We looked for the biaxial strain in the (010) plane at which the band gap of Si6Ge3Sn3N16 (P1) comes to 2.88 eV, allowing a tolerance of 0.01 eV. Each run used LDA in CP2K 2026.2. Be aware that the structures were not relaxed with the same method. The relaxation was done earlier with r2SCAN. Calculations are available only at the following settings: -2.25, -1.5, -0.75 and 0 %.

Starting from 0 %, the first result is 2.77 eV. The first run sat at one end of the available settings and its value came out too low. That leaves only the settings on one side, so the next run uses -1.5 %, which gives 2.88 eV. This is within the tolerance of the target, so the search stops here after two runs.